## Searching among crystals that contain phosphorus for a target mean nearest-neighbour distance

Which of these 13 crystals that contain phosphorus has a mean nearest-neighbour distance of 1.7515 Å, within 0.0300 Å? To answer that, the candidates were calculated one at a time with PBEsol in VASP.

What we did know from the start is the mean atomic mass of each crystal:

| candidate | mean atomic mass (u) |
|---|---|
| Al3PN2 (P3m1) | 23 |
| LaMg2PO2 (I4/mmm) | 42 |
| Cr3GeP (P-42_1m) | 52 |
| Mo3P2 (P4/mbm) | 70 |
| Sr2InPO6 (Fm-3m) | 42 |
| NaPO2 (Imm2) | 21 |
| GePN3 (Amm2) | 29 |
| Al4SbP3 (Cm) | 40 |
| In2Pt10AsP (Pmmm) | 163 |
| Hf2PC (P-3m1) | 100 |
| Sc2In2P3F3 (C2) | 47 |
| GaIn5BiP5 (Pmm2) | 84 |
| AlInAsP3 (P3m1) | 52 |

The choice is guided by earlier results for crystals that contain phosphorus: in those, a higher mean atomic mass mostly came with a larger mean nearest-neighbour distance.

I started with Mo3P2, which gives 2.4715 Å. The result is above the target. I therefore moved to a crystal with a lower mean atomic mass, namely NaPO2 (21 u), which gives 1.7640 Å. That is close enough to 1.7515 Å, so the search stops with this crystal.